Which of the crystals that contain iron has the wanted density?

Our goal is a density of 11.36 g/cm³, within 0.20 g/cm³, among 14 crystals that contain iron. We compute the density of one candidate after another with LDA in GPAW.

The mean atomic mass is known for all candidates. The table collects it.

| candidate | mean atomic mass (u) |
|---|---|
| LuFe4P12 (Im-3) | 45 |
| ZnFeO2 (P-6m2) | 38 |
| Fe3RhN (Pm-3m) | 57 |
| Fe4Si3Ge (R3) | 48 |
| MnFe2 (CdI2 type) | 56 |
| FePd3 (Cu3Au type) | 94 |
| TiFe8W2Mo (P3m1) | 80 |
| Fe2CO (R-3m) | 35 |
| BaSrFeH6 (F-43m) | 32 |
| FeRuSi4 (P4/mmm) | 45 |
| FePt (CsCl type) | 125 |
| AlFe (CsCl type) | 41 |
| FeRh (Cmmm) | 79 |
| Mn9Fe2Pt (P4/mmm) | 67 |

For crystals that contain iron, earlier results link a higher mean atomic mass to a higher density in most cases. We let this steer the search.

The first candidate is MnFe2. It gives 9.41 g/cm³. The result falls short, so we pick Mn9Fe2Pt, whose mean atomic mass is higher at 67 u. We obtain 10.65 g/cm³. We fit a straight line to the last two results and read off a mean atomic mass of about 73 u. Next is FeRh, whose mean atomic mass of 79 u is closest. It gives 10.56 g/cm³. FeRh goes the wrong way. The rule of thumb fails here, and other factors besides the mean atomic mass matter. We need a higher value, so we choose FePd3, with a higher mean atomic mass of 94 u. Its result is 11.46 g/cm³. This crystal meets the requirement, and we end the search.